The question here is which of 13 crystals that contain indium has a mean nearest-neighbour distance of 2.16 Å, within 0.04 Å. We calculate the mean nearest-neighbour distance for one candidate at a time, using LDA in SIESTA. For every candidate we already know the mean atomic mass, as listed below.

| candidate | structure | mean atomic mass (u) |
|---|---|---|
| CaInAs | P6_3/mmc | 76.6 |
| AlIn | P4/mmm | 70.9 |
| GaInO3 | R32 | 46.5 |
| In2CuAu | P-3m1 | 122.5 |
| Ga2In2AsP3 | R3m | 67.1 |
| Ga4In4As3P5 | P1 | 69.9 |
| InHgO | P4/mmm | 110.5 |
| Ga2In3AsN4 | Imm2 | 61.5 |
| InAgSe2 | I4_1/amd | 95.2 |
| GaIn4Sb3P2 | Cm | 95.6 |
| InCuPI | I2_12_12_1 | 84.1 |
| InP | P4_2/mnm | 72.9 |
| Ti2InN | P6_3/mmc | 56.1 |

Among crystals that contain indium, a higher mean atomic mass mostly goes with a larger mean nearest-neighbour distance, according to earlier results. This guided which candidate to try next. Our first candidate, InP, gives a mean nearest-neighbour distance of 2.51 Å. To bring the value down, we take GaInO3, which has a lower mean atomic mass (46.5 u). This gives 2.02 Å. A linear estimate from the last two results gives a mean atomic mass of about 54.0 u. The closest remaining candidate is Ti2InN, at 56.1 u. It gives 2.28 Å. The search is stopped at this point. Taken together, the results and the search rule place the mean atomic mass of the wanted crystal between 46.5 u and 56.1 u, with 2.16 Å as the aim. No untried candidate has a mean atomic mass inside that interval. The nearest value we obtained was 2.28 Å, for Ti2InN.